Which of 9 crystals that contain tantalum has a density of 12.930 g/cm³, within 0.300 g/cm³? We calculate the density one candidate at a time with PBEsol in VASP 6.6.1.

Here are the candidates with their known mean atomic masses:

\begin{tabular}{lr}
\hline
candidate & mean atomic mass (u) \\
\hline
HfTiTaNbB8 (Pmmm) & 49 \\
TaSnPb2O6 (P4/mmm) & 81 \\
MgTaPt2 (P4/mmm) & 149 \\
ZrTaMoSi6 (P2) & 60 \\
Ba3CaTa2O9 (P6\_3/mmc) & 64 \\
Ta3VS10 (Cm) & 65 \\
TaWSiC (R3m) & 101 \\
TaSiSnC (Pmm2) & 85 \\
TaPd (CsCl type) & 144 \\
\hline
\end{tabular}

The choice is guided by earlier results for crystals that contain tantalum, where a higher mean atomic mass mostly went along with a higher density.

We start with MgTaPt2. Its density comes out as 15.795 g/cm³. The value is above the target. A lower mean atomic mass is therefore sought, and TaWSiC (101 u) is calculated next, giving 12.608 g/cm³. Because the result is too low, TaPd is calculated next. Its mean atomic mass of 144 u is higher, and it yields 14.659 g/cm³. The search comes up empty this time. Every result so far, together with the rule we followed, points to a mean atomic mass between 101 u and 144 u for the wanted crystal. Yet no untried candidate has a value in that window. TaWSiC came closest, with 12.608 g/cm³.